# Finding among crystals of space group Imma a crystal with a given volume per atom

The target is a volume per atom of 19.7 Å³, within 0.4 Å³, and the candidates are 10 crystals of space group Imma. Calculations with PBE in GPAW are run for one candidate after another. The mean atomic mass of each candidate is already known and is listed below.

```
candidate   mean atomic mass (u)
LuGaSn                       121
YCoCu                         70
InCuAu                       125
Na2BiSbSe4                    87
LuGaPb                       151
LuGaGe                       106
Ba2ZrHfSO5                    66
LaMnCo                        84
Mg2H3F                        12
NbVMn                         66
```

For crystals of space group Imma, earlier results indicate that the volume per atom is mostly larger where the mean atomic mass is higher. The search uses this to decide which candidate to try.

For the first candidate, LuGaPb, the calculation gives 25.2 Å³. Since the value is too high, a candidate with a lower mean atomic mass is chosen next. This is LuGaGe, whose mean atomic mass is 106 u, and its result is 19.8 Å³. This crystal is the one that was looked for, so the search ends here.